# Volume per atom of AlAg (C2/m) as a function of biaxial strain in the (100) plane

The task is to find the biaxial strain in the (100) plane at which the volume per atom of AlAg (C2/m) reaches 16.30 Å³, within 0.01 Å³. PET-MAD-S 1.6 calculations in UPET provide the answer. The available runs cover -1, -0.5, 0, +0.5 and +1 % and no settings in between.

The search begins at 0 %, which gives 16.42 Å³. The current result is too high, and stretching a crystal usually gives it more volume. The search therefore tries -0.5 % next and obtains 16.36 Å³.

A linear estimate from the last two results points to roughly -1.00 %, so the next run goes to -1 %, the closest available setting, and returns 16.30 Å³. This is close enough to 16.30 Å³ to meet the tolerance, so no further runs follow.